Locating the pressure at which BaHfAl2O6 (R32) attains a required density

We sought the pressure at which the density of BaHfAl2O6 (R32) reaches 7.07 g/cm³, within 0.02 g/cm³, using PBE calculations in VASP 6.6.1. Runs are available at 0, 3, 6 and 12 GPa and at no other settings.

We began at 6 GPa, which yields 7.18 g/cm³.

Because pressure raises the density, a result that is too high points towards 3 GPa. The calculation at that setting gives 7.06 g/cm³.

This meets the target within the tolerance, and the search is therefore complete.

Exactly 7.07 g/cm³ would be expected near 3.25 GPa, as estimated by interpolation between the runs.